For HgI (I4/mmm), the aim is a density of 8.52 g/cm³ within 0.05 g/cm³, reached by varying the pressure. The runs use SevenNet-0+D3(BJ) in SevenNet. Runs can be carried out at 0, 1, 2 and 3 GPa, and at no other setting.

The search begins at 0 GPa, where the result is 7.74 g/cm³. It is known that pressure raises the density. As the result so far is too low, the search moves to 2 GPa, where the value is 8.53 g/cm³.

The result therefore matches the target of 8.52 g/cm³ within the tolerance, and no further runs are needed. An interpolation between the runs gives about 1.97 GPa for a value of precisely 8.52 g/cm³.